The question here is at which thickness of a film with (001) faces the electron affinity of BaMoS4 (I4_1/a) reaches 4.189 eV, within 0.020 eV. We answer it with HSE06@PBE calculations in GPAW 26.7.0. Before these calculations, the structures were relaxed with a different method, r2SCAN. We can run the calculation at 4.1, 8.1, 12.2 and 16.2 Å, and at no other setting.

Our starting point is 12.2 Å, which gives 4.129 eV.
Since the result is too low and the direction is not yet known, a second run follows at 16.2 Å, giving 4.179 eV.
This is within the tolerance, so the search ends here.